Pressure as a control on the volume per atom of Re (hcp)

This section traces a search for the pressure at which the volume per atom of Re (hcp) equals 14.55 Å³, within 0.01 Å³, based on PBEsol calculations performed in the unnamed code. It should be kept in mind that the calculations were restricted to -2, 0, 0.9, 9 and 30 GPa.

We begin at 30 GPa, where the calculation yields 13.62 Å³. The current value is too low, and the physics offers a clear guide here: pressure lowers the volume per atom. Following this, the search turns to 0.9 GPa, where the value is 14.52 Å³. A linear estimate from the last two results places the target near -0.07 GPa. We therefore run at 0 GPa, the closest available setting, and obtain 14.55 Å³. With 14.55 Å³ at 0 GPa, the target is met, and the search is complete after three runs.